# Setting biaxial strain in the (11-20) plane to reach a given volume per atom in Li7NbO6 (R3)

Search over biaxial strain in the (11-20) plane for Li7NbO6 (R3). Goal: volume per atom = 9.17 Å³ within 0.02 Å³. Runs: LDA, SIESTA 5.4.2. Runs are available only at -1, 0, +1 and +2 %.

Initial setting 0 %, result 8.93 Å³. The result is too low, and stretching a crystal usually gives it more volume. That points to +1 %, which was run next and gives 9.05 Å³.

From a linear fit to the last two runs, target near +2.0 %. Closest setting +2 % gives 9.16 Å³. +2 % gives 9.16 Å³, which meets the target of 9.17 Å³. Three runs in total.